# Adjusting pressure to reach a target density in MgScSe2I (I-4m2)

The aim of this series is to determine at which pressure the density of MgScSe2I (I-4m2) reaches 4.316 g/cm³, within 0.030 g/cm³. Calculations with PBEsol in GPAW are used to answer this. Only the settings 0, 1.5, 3, 4.5 and 6 GPa are open to calculation in the present work.

The initial run was made at 0 GPa and produced 4.067 g/cm³. The value obtained so far is too low. Since pressure raises the density, the next run was made at 1.5 GPa, which gives 4.208 g/cm³. On a straight-line estimate through the last two results, the target lies at about 2.6 GPa. The next run was therefore made at 3 GPa, the nearest possible setting, and gave 4.337 g/cm³. The search is therefore complete, having required three runs in total.